Which of 13 crystals that contain cobalt has a formation energy of −0.4292 eV/atom, within 0.0300 eV/atom? We calculate the formation energy one candidate at a time with PBEsol in SIESTA 5.4.2. For each candidate, the mean nearest-neighbour distance is already known from earlier calculations:

| candidate | structure | mean nearest-neighbour distance (Å) |
|---|---|---|
| Co2SiGe | Pmc2_1 | 2.29 |
| CoAg | WC type | 2.67 |
| CoS | NiAs type | 2.28 |
| CoNi2RuB4 | Pm | 1.97 |
| Co2NiSi6 | Cmmm | 2.30 |
| NbCo2Ru | P4/mmm | 2.61 |
| Ti2CoNiPd2Si2 | Pm | 2.43 |
| MnCoRu2 | P3m1 | 2.46 |
| TaCo2Ru | P4/mmm | 2.61 |
| AlCoAg2 | R-3m | 2.73 |
| MnCoSn2 | Heusler | 2.76 |
| Al3Co2Ag | P4/mmm | 2.51 |
| CoTe | NiAs type | 2.59 |

Among crystals that contain cobalt, a larger mean nearest-neighbour distance mostly goes with a higher formation energy, according to earlier results. The search uses this to pick candidates.

Our first calculation, for AlCoAg2, yields a formation energy of 0.2271 eV/atom.

To bring the value down, we take Co2NiSi6, a crystal with a smaller mean nearest-neighbour distance of 2.30 Å. The result is −0.5445 eV/atom.

Too low. We therefore turn to Ti2CoNiPd2Si2, whose mean nearest-neighbour distance is larger at 2.43 Å, and obtain −0.4811 eV/atom.

A linear estimate from the last two results suggests a mean nearest-neighbour distance of roughly 2.54 Å. The closest remaining candidate is Al3Co2Ag, with 2.51 Å, whose calculation yielded −0.4189 eV/atom.

The result identifies this crystal as the one sought, which completes the search.